### Setting biaxial strain in the (001) plane so that Ru2P (Pnma) has the wanted strain normal to the plane

Question: at which biaxial strain in the (001) plane does the strain normal to the plane of Ru2P (Pnma) reach -1.8 %, within 0.2 %? Answered with SevenNet-l3i5 calculations in SevenNet 0.13.0. Only the settings -1, -0.5, +0.5 and +1 % are open for runs.

At -1 % the calculation gives 2.0 %.

Current value: too high. It is known that a crystal that is stretched in a plane usually gets thinner across it. This points to -0.5 % as the next setting, and it gives 1.0 %.

The last two points put the target near +0.90 % on a straight line. Run at +1 %, the nearest available, gives -1.8 %.

That lies close enough to the target of -1.8 %, and the search stops here after three runs.